We look for a crystal among 10 crystals of space group P-6m2 whose longitudinal speed of sound is 3.99 km/s, within 0.07 km/s. The longitudinal speed of sound is calculated with MACE-MPA-0, using MACE 0.3.16, for one candidate after the other.

Earlier calculations give the volume per atom for every candidate, as shown in the following table.

```
candidate,volume per atom (Å³)
Ni3Pd,12.227
PtRu5,14.137
GaInCu2O4,12.950
CoIrRu2,13.406
Co4PtGe,12.453
Ni2GeP,13.443
Fe2SbSe,16.427
TaMoC2,10.954
Co3Cu,11.193
VMnC2,8.666
```

In earlier results for crystals of space group P-6m2, the volume per atom and the longitudinal speed of sound mostly move in opposite directions, so a larger volume per atom points to a lower longitudinal speed of sound. This guides the choice.

For Co3Cu, the first candidate, the calculated longitudinal speed of sound is 5.57 km/s.

The value lies above the target. We therefore choose a crystal with a larger volume per atom, namely PtRu5 (14.137 Å³), which gives 6.36 km/s.

For PtRu5, the value moved away from the target, contrary to the rule of thumb. This shows that the volume per atom does not decide everything, and we continue. Since the result is above the target, we look for a larger volume per atom. Fe2SbSe, at 16.427 Å³, gives 4.02 km/s.

With a result this close to 3.99 km/s, this crystal is the answer, found after three runs.